### Mean nearest-neighbour distance of Sr2CuWO6 (I4/m) as a function of biaxial strain in the (100) plane

The target is a mean nearest-neighbour distance of 2.0739 Å for Sr2CuWO6 (I4/m), with a tolerance of 0.0009 Å. The setting varied is biaxial strain in the (100) plane, and each point is calculated with r2SCAN in VASP 6.6.1. Calculations are available only at -1.5, -0.75, 0, +0.75 and +1.5 %.

The first run, at 0 %, gives 2.0712 Å. The current value is too low. It is known that stretching a crystal usually moves its atoms apart. Accordingly, +0.75 % comes next and yields 2.0744 Å. This is within the tolerance, so the search ends after two runs. The interpolated setting for exactly 2.0739 Å is about +0.633 %.